### Finding a match in minimum optical phonon frequency among crystals that contain magnesium

The question is which of 12 crystals that contain magnesium has a minimum optical phonon frequency of 114.8 cm⁻¹, within 6.0 cm⁻¹. I calculated the minimum optical phonon frequency with PBEsol in VASP 6.6.1, one candidate at a time. For each candidate, the mean atomic mass is already available:

| candidate | structure | mean atomic mass (u) |
|---|---|---|
| Ca2MgAsN | P4/mmm | 39 |
| SrMg2Sb2 | P-3m1 | 76 |
| MgZnO2 | Fmm2 | 30 |
| NaMgCuTe2 | P-4m2 | 73 |
| Mg4TiSiO8 | F-43m | 22 |
| LaMg2SbO6 | R-3 | 41 |
| MgH2 | Pa-3 | 9 |
| KMgP | P4/nmm | 31 |
| Mg3ZnS4 | C2/m | 33 |
| Mg2Cu | antifluorite | 37 |
| Mg3Ni | Cu3Au type | 33 |
| MgHg4Se5 | I-4m2 | 122 |

Among crystals that contain magnesium, the earlier data show mean atomic mass and minimum optical phonon frequency mostly moving in opposite directions: a higher mean atomic mass usually means a lower minimum optical phonon frequency. The choice of candidates follows that. Starting with LaMg2SbO6, the calculated minimum optical phonon frequency is 95.5 cm⁻¹. That's too low, so next is a crystal with a lower mean atomic mass: MgZnO2, at 30 u. It gives 107.2 cm⁻¹. A straight-line fit to the last two points suggests a mean atomic mass of about 23 u. That makes Mg4TiSiO8 (22 u) the best remaining pick, and it comes out at 185.4 cm⁻¹. After three runs, I have to report that the search came up empty. The results and the search rule both point to a mean atomic mass somewhere between 22 u and 30 u, and there's no untried candidate in that interval. MgZnO2's value of 107.2 cm⁻¹ was the nearest we got.